## Setting the strain normal to the plane of Ir3Te5Se (Cm) by adjusting the biaxial strain in the (010) plane

At what biaxial strain in the (010) plane does Ir3Te5Se (Cm) reach a strain normal to the plane of 0.988 %, to within 0.100 %? Calculations with PBE in CP2K answer this. We can run calculations at -1.6, -0.8, +0.8 and +1.6 % and at no other settings.

At +1.6 %, the first value obtained is −0.952 %.
As a crystal that is stretched in a plane usually gets thinner across it, and the result so far is too low, +0.8 % is tried next. It yields −0.482 %.
A straight line through the last two runs reaches the target at about −1.70 %. The nearest available setting is −1.6 %, which gives 1.030 %.
That is within the tolerance, and the search is complete.